# Determination of the strain along [010] under uniaxial stress at which Sc2GaInO6 (Cm) attains a target uniaxial stress

For Sc2GaInO6 (Cm), the strain along [010] under uniaxial stress giving a uniaxial stress of 2.887 GPa, with a tolerance of 0.200 GPa, was searched for. The calculations were carried out at the PBE level using the unnamed code. Only the settings -1.5, -0.75, +0.75 and +1.5 % can be used for the runs.

A first calculation was made at +0.75 %, yielding 1.371 GPa. A value that is too low has been obtained up to this point. Since more stretching needs more tensile stress, the setting +1.5 % is selected next, and the result is 2.765 GPa. This lies within the tolerance, and the search is ended.